Determination of the strain along [100] under uniaxial stress at which Zr3CN2 (C2/m) attains a prescribed density

The task is to find the strain along [100] under uniaxial stress at which the density of Zr3CN2 (C2/m) reaches 6.942 g/cm³, within 0.006 g/cm³. This is answered by calculations with PBE in Quantum ESPRESSO. Calculations can be carried out only at the following settings: 0, +1, +2 and +3 %.

A first run is made at +2 %. It gives 6.909 g/cm³. With the value too low, the choice of the next setting follows from physics: stretching a crystal usually lowers its density. The run at 0 % gives 6.983 g/cm³. Drawing a straight line through the last two points puts the target near +1.1 %. The next run is therefore made at +1 %, the nearest available setting, and gives 6.946 g/cm³. The result agrees with the target of 6.942 g/cm³ within the tolerance, so the search is complete after three runs.